At which pressure does the Drude plasma energy of ZrN (rock salt) come to 9.16 eV, within 0.01 eV? We settle this by calculations with PBEsol in the unnamed code. Calculations are available only at the following settings: 0, 2.5, 5, 7.5 and 10 GPa.

Starting at 0 GPa, the result is 8.92 eV. The opening run was placed at the edge of the range of settings. Its result fell short of the target, which leaves only the settings on one side to explore. Moving to 5 GPa gives 9.04 eV. A linear estimate from the last two points puts the target near 10.0 GPa, so we run at 10 GPa, the closest setting, and obtain 9.16 eV. This is within the tolerance, so the search ends here after three runs.